Finding the pressure that gives ScZnAlC2 (P-4m2) a chosen mean nearest-neighbour distance

The question here is which pressure brings the mean nearest-neighbour distance of ScZnAlC2 (P-4m2) to 2.2005 Å, with a tolerance of 0.0020 Å. The runs were done with PET-OMat-S in UPET 0.3.1. Runs are possible only at the following settings: 0, 1.5, 3, 4.5 and 6 GPa.

The first run, at 6 GPa, gives 2.1908 Å. Because pressure usually brings the atoms closer together, a value that is too low calls for 3 GPa next. This run gives 2.2085 Å.

A straight line through the last two runs reaches the target at about 4.4 GPa. The nearest available setting is 4.5 GPa, which gives 2.1995 Å. The result lies within the tolerance, and the search is done after three runs.

Here is the full list of runs, kept in the order in which they were made.

```
pressure (GPa)  mean nearest-neighbour distance (Å)
6                                            2.1908
3                                            2.2085
4.5                                          2.1995
```